Calculations with PBEsol in VASP were used to determine the biaxial strain in the (001) plane at which Ge7Sn (Cm) attains a strain normal to the plane of -0.7 %, within 0.1 %. Within this study, runs can be made at -2, -1, +1 and +2 % and at no other setting.

A first calculation at -1 % results in 0.7 %. At this stage the result was too high. It is known that a crystal that is stretched in a plane usually gets thinner across it, so +2 % was chosen next, giving -1.3 %. Linear estimation from the last two results places the target near +1.1 %, so we ran +1 %, which yields -0.7 %. Since this result is within the tolerance, no further runs were needed. In total, the search took three runs.